Which of 10 films with (11-20) faces has an ionisation energy of 5.21 eV, within 0.07 eV? We calculate the ionisation energy one candidate at a time with optB88-vdW in CP2K. The geometries were taken from an earlier relaxation with PBEsol.

From earlier calculations, the band gap of each candidate is already known:

| candidate | crystal structure | film | band gap (eV) |
|---|---|---|---|
| Ga2PN(11-20) | R3m | 3.5 Å | 2.4 |
| KLuF4(11-20) | R-3m | 5.8 Å | 5.8 |
| Al3Ga2B5N10(11-20) | – | 7 Å, Ga at the surface | 2.0 |
| AlInSbAs(11-20) | R3m | 6.5 Å | 0.2 |
| SnC(11-20) | wurtzite | 5.3 Å, H-capped | 3.3 |
| Ga5As4P(11-20) | R3m | 7.9 Å | 1.0 |
| ScAlN2(11-20) | R-3m | 9.1 Å | 1.0 |
| Zn5SeS4(11-20) | R3m | 7.7 Å | 2.4 |
| HfTeO(11-20) | P3m1 | 7.1 Å | 1.5 |
| TlBiTeSe(11-20) | R3m | 6.6 Å | 0.2 |

The choice is guided by earlier results for films with (11-20) faces, where a larger band gap mostly went along with a higher ionisation energy. Candidate one: TlBiTeSe(11-20). Result: 4.52 eV. That's too low, so next is a crystal with a larger band gap: Ga5As4P(11-20), at 1.0 eV. It gives 5.16 eV. This crystal meets the target, and the search ends after two runs.